For YScGaN3 (P3m1), the biaxial strain in the (0001) plane giving a band gap of 0.861 eV within 0.006 eV is searched for, using PBE as implemented in Quantum ESPRESSO. The settings considered here are restricted to -3, -2, -1 and 0 %.

Starting at -2 %, the calculation gives 0.794 eV.
The result falls short of the target. A second run, at -3 %, is needed to establish the direction, and it gives 0.746 eV.
A straight line through the last two runs reaches the target at about -0.6 %. The nearest available setting, -1 %, gives 0.829 eV.
A linear estimate from the last two runs places the target near -0.2 %. The closest setting available is 0 %, and it yields 0.860 eV.
This lies within the tolerance, and the search was concluded after four runs.